We want the lattice parameter a of Zr2Hf3Ti2Si5 (C2) at 9.445 Å, within 0.006 Å. Calculations with r2SCAN in VASP tell us which pressure achieves this. We treat the settings as a discrete list: 0, 1.5, 3, 4.5 and 6 GPa. A run at any value outside this list is not possible.

The first run, at 1.5 GPa, gives 9.504 Å.

The last value is too high, and pressure usually shortens the lattice parameters. So we step to 3 GPa, where the calculation returns 9.473 Å.

A straight line through the last two runs reaches the target at about 4.4 GPa. The nearest available setting is 4.5 GPa, which gives 9.445 Å.

With this value inside the tolerance, the search is complete after three runs.